Calculations with PBEsol in Quantum ESPRESSO 7.5 are used to locate the pressure at which TiC (rock salt) has a density of 5.09 g/cm³, within 0.01 g/cm³. Calculations are available only at 0, 2.5, 5 and 7.5 GPa.

At 2.5 GPa, the starting point, the value is 5.07 g/cm³.

So far the value is too low. It is known that pressure raises the density. The next run accordingly used 5 GPa and obtained 5.12 g/cm³. The neighbouring settings 2.5 GPa and 5 GPa give results on either side of 5.09 g/cm³, both outside the tolerance. No setting in the search satisfies it. The best available is 2.5 GPa, with 5.07 g/cm³, while a linear estimate puts the target at about 3.5 GPa.